Worked problem: a target elastic constant C12 among crystals of space group P3m1

From 11 crystals of space group P3m1, find one with an elastic constant C12 of 48.0 GPa, to within 6.0 GPa. Candidates are calculated singly with PET-MAD-S 1.6 in UPET.

The volume per atom of each candidate is known from earlier calculations:

```
candidate,volume per atom (Å³)
Ga2InB3N6,9.223
Ti2AlPt,16.031
Cd4BiAsCl2,31.751
CuSbS2,20.519
AlGa2InSb4,30.546
Al3Ga3AsN5,12.382
MgPb2SeS2,24.572
Al3PN2,13.171
AlGa7Sb4As4,25.923
Na3Li3Bi2,26.017
Al2Ga4In6As9N3,22.288
```

For crystals of space group P3m1, earlier results suggest that a larger volume per atom mostly comes with a lower elastic constant C12. The candidates are picked with this in mind.

For Al3Ga3AsN5, the first candidate, the calculation gives 109.2 GPa. Since the value is too high, the search moves to a larger volume per atom. The choice is CuSbS2 (20.519 Å³), which gives 51.3 GPa. Here the crystal meets the target of 48.0 GPa, and no further candidates need checking.